**Locating the strain along [1-100] under uniaxial stress at which CuAu3Sn4 (P-3m1) attains a prescribed volume per atom**

For CuAu3Sn4 (P-3m1), the aim is to find the strain along [1-100] under uniaxial stress at which the volume per atom comes to 21.56 Å³ within 0.01 Å³. Calculations with PBEsol, carried out in GPAW 26.7.0, settle the matter. The search is confined to the settings 0, +0.8, +1.6 and +2.4 %, since these are the only ones at which a run can be made.

Starting at 0 %, one obtains 21.45 Å³. It is known that stretching a crystal usually gives it more volume. With the current value too low, this fixes the side on which the search must continue, and the run with +1.6 % returned 21.52 Å³.

Taking the last two results as lying on a straight line gives an estimate of about +2.51 % for the target. The closest setting available is +2.4 %, where the calculation gives 21.56 Å³. This meets the target 21.56 Å³ within the tolerance, which concludes the search after three runs.